Search over pressure for a target mean nearest-neighbour distance in BN (zinc blende)

At what pressure does the mean nearest-neighbour distance of BN (zinc blende) come to 1.558 Å, within 0.001 Å? To answer this, we carried out PBE calculations with GPAW 26.7.0. Runs could be performed only at 0, 2, 4, 6 and 8 GPa.

We started at 0 GPa, which gives 1.569 Å. At this point the value is too high. It is known that pressure usually brings the atoms closer together. Following this, we chose 2 GPa, which gives 1.566 Å. Fitting a straight line to the last two points gives an estimate of about 7.3 GPa. The next run is at the nearest available setting, 8 GPa, and gives 1.558 Å. The result falls within the tolerance, which completes the search after three runs.

Each run mentioned in the text appears in the table below, arranged in the order of calculation.

```
pressure (GPa)  mean nearest-neighbour distance (Å)
0                                             1.569
2                                             1.566
8                                             1.558
```